Point defects in crystals that contain nitrogen: selecting by change in volume per atom

We search 8 point defects in crystals that contain nitrogen for a change in volume per atom of -0.488 %, within 0.100 %. The calculations use PET-MAD-S 1.6 in UPET. One candidate is done at a time. The table lists the distance to the site's neighbours of each candidate. The values come from earlier calculations.

| candidate | crystal structure | defect | mean distance to neighbours (Å) |
|---|---|---|---|
| NbN | WC type | P-doped, cell of 36 atoms | 2.354 |
| YInN2 | P4/mmm | Ti-doped, cell of 32 atoms | 2.238 |
| YSc4InN6 | C2 | S-doped, cell of 36 atoms | 2.499 |
| CaPdBN | P4/nmm | O-doped, cell of 32 atoms | 1.374 |
| Ta2VN3 | P-6 | 25% Hf | 2.184 |
| Al3InN4 | Pm | Sc-doped, cell of 32 atoms | 2.061 |
| TiNbCN | R3m | 25% Cl | 2.422 |
| ZrTiN2 | C2/m | 11.1% Hf | 2.215 |

Among point defects in crystals that contain nitrogen, earlier results link the two properties. When the distance to the site's neighbours is larger, the change in volume per atom is mostly larger. The choice follows this.

The search begins with ZrTiN2 with 11.1% Hf, whose change in volume per atom is -0.267 %.

Too high. Next comes a crystal with a smaller distance to the site's neighbours, Ta2VN3 with 25% Hf (2.184 Å). Result: 1.464 %.

For Ta2VN3 with 25% Hf the value went the wrong way. The rule of thumb failed here. The distance to the site's neighbours is not the only factor. The search continues. Since the result is too high, the next candidate has a smaller distance to the site's neighbours. This is Sc-doped Al3InN4, with 2.061 Å. Its result: -0.529 %.

This is the crystal that was sought.